Debye temperature across crystals that contain gold and the search for a target value

The task is to pick out, from 13 crystals that contain gold, a crystal whose Debye temperature is 356.23 K within 3.00 K. Each candidate is calculated in turn with EAM, using LAMMPS. For reference, these are the mean nearest-neighbour distances of the candidates, known from earlier calculations:

```
candidate,mean nearest-neighbour distance (Å)
Ag3Au (P4/mmm),2.87
Au3Pd (P-6m2),2.83
CoCuAu2 (C2/m),2.68
Ni3Au (R-3m),2.53
Ag6Au7 (R-3m),2.74
Ni2CuAu5 (P2/m),2.70
Co2Au3 (R-3m),2.67
Ag2Au5 (R-3m),2.87
AuPt (WC type),2.81
Fe3Ni8Au (Pmmm),2.50
Fe2Ni2AuPt3 (Pmm2),2.58
Ag2Au2Pt (P2/m),2.80
CuAu3 (Cu3Au type),2.79
```

Among crystals that contain gold, a larger mean nearest-neighbour distance has mostly gone with a lower Debye temperature in earlier results. That helped decide which candidate to try. I started with Ni2CuAu5, which gave 203.46 K. The result lies below the target. The next candidate was Ni3Au, with a smaller mean nearest-neighbour distance of 2.53 Å, and it gave 262.35 K. The value is too low, so the next choice was Fe3Ni8Au, whose mean nearest-neighbour distance is smaller at 2.50 Å. It came out at 354.27 K. That matches the target of 356.23 K within the tolerance, so this is the crystal I was looking for. It took three runs to find it.